### Target mean nearest-neighbour distance for Nb3Ru2N5 (R-3m): search over pressure

The aim is to find the pressure at which Nb3Ru2N5 (R-3m) has a mean nearest-neighbour distance of 2.1285 Å, to within 0.0010 Å. Calculations use PET-OMat-S in UPET 0.3.1. We can run the calculation at 0, 3, 6, 9 and 12 GPa, but not at any other setting.

The search begins at 9 GPa, which gives 2.1340 Å.

Setting 12 GPa is tried next and gives 2.1281 Å. The choice follows from the last result being too high, since pressure usually brings the atoms closer together.

This meets the target: at 12 GPa the value is 2.1281 Å, after two runs.